Our question concerns YGaN2 (P-4m2): for which pressure is its lattice parameter a equal to 3.452 Å, within a tolerance of 0.003 Å? We answer it by calculation, using CP2K with optB88-vdW. The available settings are limited to 0, 2.5, 5 and 7.5 GPa, and the answer must be sought among these.

Our starting point is 0 GPa, which gives 3.512 Å. Our result is too high, and we use what is known to decide the next step. As pressure usually shortens the lattice parameters, the appropriate setting is 2.5 GPa. With it we obtain 3.490 Å.

If we draw a straight line through the last two runs, it meets the target at roughly 6.8 GPa. We therefore take the nearest available setting, 7.5 GPa, and obtain 3.453 Å. The result meets the target of 3.452 Å within the tolerance, and no further runs are needed.